Using CP2K with optB88-vdW, I looked for the share of Ga replaced by Al at which the mean nearest-neighbour distance of Ga4Sb3P (P-43m) came to 2.5464 Å, allowing a deviation of 0.0004 Å. Runs were possible at 0, 25, 50, 75 and 100 % and at no other settings.

The first run, at 75 %, gave 2.5435 Å. The value was below the target, but a single run gave no direction, so I tried 50 % as well. That gave 2.5451 Å. Drawing a straight line through the last two results put the target at roughly 30 %, so I ran the closest available setting, 25 %. It gave 2.5473 Å. Neither 25 % nor 50 % gave a result within the tolerance, although these two neighbouring settings straddled 2.5464 Å. Interpolating linearly between them gave about 35 %. Of the two, 25 % came closest with 2.5473 Å.